The question in this section is which of 10 crystals that contain indium has a minimum direct gap of 1.86 eV, to within 0.06 eV. The minimum direct gap was calculated one candidate at a time with PBE0 in VASP 6.6.1. Prior to the calculations reported here, each structure was relaxed with r2SCAN.

For each candidate, the known mean atomic mass is shown in the table below.

```
candidate    structure  mean atomic mass (u)
AlInCu2O4         P2/m                 41.61
In3BiP2          I-4m2                102.56
AlGaIn4Sb6          Cm                107.21
GaInCu2S4        I-42m                 54.98
Lu2ScInN4        I-4m2                 70.72
YSc2InN4          Cmmm                 43.71
LaSc6InN8         C2/m                 39.72
In5BN6            P31m                 55.75
In5SbP4          I-4m2                 81.98
ScAlGaInAs4         Pm                 69.52
```

Among crystals that contain indium, previous results show that the minimum direct gap is mostly smaller where the mean atomic mass is higher, so the choice was guided by the mean atomic mass.

The first candidate is GaInCu2S4, and its minimum direct gap comes out as 2.11 eV.

The value is above the target, so the next candidate has a higher mean atomic mass. This is In5BN6 (55.75 u), which gives 1.82 eV.

This lies close enough to the target of 1.86 eV, so the search ended with this crystal after two runs.